Volume per atom of KClO4 (F-43m) and the pressure required for a given value

The task is to find the pressure at which KClO4 (F-43m) has a volume per atom of 15.525 Å³, to within 0.100 Å³. The answer is sought through PBEsol calculations in GPAW 26.7.0. Only the settings 0, 1.5, 3 and 4.5 GPa may be used for the runs.

Starting at 0 GPa, one obtains 17.593 Å³.

The last value was too high, and pressure lowers the volume per atom. Accordingly, 3 GPa is tried next and yields 15.508 Å³.

This falls within the tolerance of the target, so the search ends.